Target: lattice parameter a of Y2AlBN4 (Cm) equal to 11.18 Å, tolerance 0.02 Å. Variable: pressure. Method: MACE-MPA-0. Program: MACE. Runs are available only at the following settings: 0, 2.5, 5, 7.5 and 10 GPa.

First run: setting 0 GPa, result 11.29 Å. The current result is too high. It is known that pressure usually shortens the lattice parameters. Accordingly, 5 GPa is chosen next. Result: 11.07 Å. From a linear estimate the target lies at about 2.5 GPa. At 2.5 GPa, the nearest available setting, the value is 11.18 Å. This value lies within the tolerance around the target of 11.18 Å, so the search stops here.